A volume per atom of 11.3 Å³, with a tolerance of 0.7 Å³, is to be found among 14 crystals that contain mercury. Each candidate is calculated separately with PBE in the unnamed code.

Already known for each candidate is the mean atomic mass, as listed here:

| candidate | structure | mean atomic mass (u) |
|---|---|---|
| HgTe | Imm2 | 164.1 |
| Cd2Hg3O5 | C2/m | 90.7 |
| Cd2HgTe3 | I4/mmm | 134.7 |
| HgSb3 | Fm-3m | 141.5 |
| NaHgF3 | cubic perovskite | 56.1 |
| InHgSe2 | I4/mcm | 118.3 |
| LiHgS | P4/mmm | 79.9 |
| AlHgSe2 | P-3m1 | 96.4 |
| Be3Hg | Cu3Au type | 56.9 |
| YHg | CsCl type | 144.7 |
| CdHgS2 | P-6m2 | 94.3 |
| Hg2S3 | P-3m1 | 99.5 |
| Hg2Se | R-3m | 160.1 |
| HgF3 | Fm-3m | 64.4 |

Earlier results for crystals that contain mercury indicate that those with a higher mean atomic mass mostly have a larger volume per atom, and the choice was guided by this.

1. For YHg, taken as the first candidate, 25.9 Å³ is obtained.
2. To bring the result down, HgF3 was tried, having a lower mean atomic mass of 64.4 u. It gives 11.9 Å³.

The result lies within tolerance, so this is the crystal being searched for.